To find which of 11 crystals of space group P4mm came to a density of 6.072 g/cm³, within 0.300 g/cm³, candidates were calculated singly in Quantum ESPRESSO 7.5 with PBEsol. The following table gives the known mean atomic mass of each candidate.

\begin{tabular}{lr}
\hline
candidate & mean atomic mass (u) \\
\hline
NiPtRu2 & 113.98 \\
Fe2Co3Ni3 & 58.07 \\
Y2ScInN4 & 49.20 \\
SrTiO3 & 36.70 \\
SrTaNO2 & 62.91 \\
Zr2ZnPt & 110.73 \\
Fe2Co3Pt3 & 109.22 \\
Ti2CuPt & 88.59 \\
Fe2Co3Pd3 & 75.97 \\
TiAlAg2 & 72.65 \\
AlPd2Ir2As & 116.53 \\
\hline
\end{tabular}

The search was guided by a trend seen earlier for crystals of space group P4mm: where the mean atomic mass was higher, the density was mostly higher as well.

1. The search began with Fe2Co3Pd3, which gave 10.210 g/cm³.
2. A candidate with a lower mean atomic mass was needed because the result was too high. SrTiO3, with 36.70 u, gave 5.157 g/cm³.
3. A straight line through the last two results put the target at a mean atomic mass of about 43.81 u. Of the remaining candidates, Y2ScInN4 came nearest, at 49.20 u, and it gave 6.204 g/cm³.

The search ended here, since this was the crystal that had been sought.